# Surface energy among films with (11-20) faces

For 10 films with (11-20) faces, the surface energy is calculated successively with PET-MAD-S 1.6 in UPET 0.3.1 until one is found with a value of 0.59 J/m², within 0.06 J/m².

The mean nearest-neighbour distances of the candidates are known from previous calculations and are given below.

```
candidate,crystal structure,film,mean nearest-neighbour distance (Å)
ScAl2P3(11-20),P-6m2,3.6 Å,2.393
B2SbAs(11-20),R3m,3.5 Å,2.018
GaAlP2(11-20),P3m1,5.8 Å,2.325
AlGaInSb3(11-20),P3m1,8.9 Å,2.677
InAuTe2(11-20),P3m1,6.8 Å,2.732
InBAsN(11-20),R3m,5.2 Å,1.764
Al2AsP(11-20),P3m1,11.9 Å,2.368
AlN(11-20),P6_3/mmc,9.9 Å,1.886
Zr2SnC(11-20),P6_3/mmc,8.4 Å,2.429
BaCaGa4P4(11-20),P-3m1,5.9 Å,2.450
```

Prior results for films with (11-20) faces suggest that the surface energy is mostly lower where the mean nearest-neighbour distance is larger, and the search makes use of this relation.

The first calculation concerns BaCaGa4P4(11-20) and yields a surface energy of 0.86 J/m². The value lies above the target. The next candidate is therefore AlGaInSb3(11-20), with a larger mean nearest-neighbour distance of 2.677 Å, and its calculation yields 0.54 J/m². The result matches the target of 0.59 J/m², so this crystal is the one sought, found after two runs.